This example shows how to search for the biaxial strain in the (001) plane that brings the volume per atom of ZrNbO4 (P-4m2) to 10.471 Å³, within 0.040 Å³. Each run is a PBEsol calculation in Quantum ESPRESSO. Only the following settings are available for the runs: -2.4, -1.2, 0, +1.2 and +2.4 %.

Starting at 0 %, we obtain 10.684 Å³. At the moment the value is too high. It helps to recall that stretching a crystal usually gives it more volume. Following this, we choose -2.4 %, and the result is 10.320 Å³. If we draw a straight line through the last two results, it meets the target at roughly -1.4 %. We therefore run at -1.2 %, the closest available setting, and get 10.497 Å³. That is close enough to the target of 10.471 Å³, and we can stop.